# Screening films with (11-20) faces by their electron affinity

We want a crystal with an electron affinity of 4.049 eV, give or take 0.060 eV, from a set of 12 films with (11-20) faces. Each candidate gets its own LDA calculation in the unnamed code. We have the band gap for all candidates from earlier calculations. They are listed here.

| candidate | crystal structure | film | band gap (eV) |
|---|---|---|---|
| SiGe(11-20) | P3m1 | 4.0 Å, H-capped | 1.993 |
| GaSb(11-20) | wurtzite | 12.8 Å | 0.640 |
| Hg2AsI(11-20) | R3m | 4.4 Å | 1.981 |
| LaYO3(11-20) | P-3m1 | 5.6 Å | 2.376 |
| MgSnN2(11-20) | R3m | 10.1 Å | 0.187 |
| MgSnTeS(11-20) | R3m | 18.3 Å | 0.450 |
| In4As3N(11-20) | R3m | 6.1 Å | 0.397 |
| Zn2AsBr(11-20) | R3m | 4.0 Å | 2.322 |
| MgCdS2(11-20) | P3m1 | 8.1 Å | 2.447 |
| Al2InBSb4(11-20) | R3m | 10.5 Å | 0.314 |
| Al4C3(11-20) | R-3m | 8.3 Å | 0.953 |
| MgSiO3(11-20) | R-3 | 9.4 Å | 3.744 |

For films with (11-20) faces, the band gap and the electron affinity have mostly moved in opposite directions in earlier results. So we pick candidates with that in mind.

The first candidate is GaSb(11-20). Its electron affinity comes out at 4.152 eV.

Since the result is too high, we turn to Al4C3(11-20), which has a larger band gap (0.953 eV). It gives 4.020 eV.

This is the crystal we were looking for, so the search stops here.